At which biaxial strain in the (001) plane does the mean nearest-neighbour distance of W3Mo5N8 (Cm) reach 2.1547 Å, within 0.0010 Å? Calculations with r2SCAN in VASP answer this. We can run at -2, -1, 0, +1 and +2 %. No other settings are possible.

At −2 %, the first run yields 2.1408 Å. The current value is too low. The next setting follows from physics, because stretching a crystal usually moves its atoms apart. We choose −1 %. It yields 2.1481 Å. Drawing a straight line through the last two results gives about −0.1 %. The nearest setting we can use is 0 %. There the value is 2.1544 Å. This falls within the tolerance of the target value, 2.1547 Å. The search ends after three runs.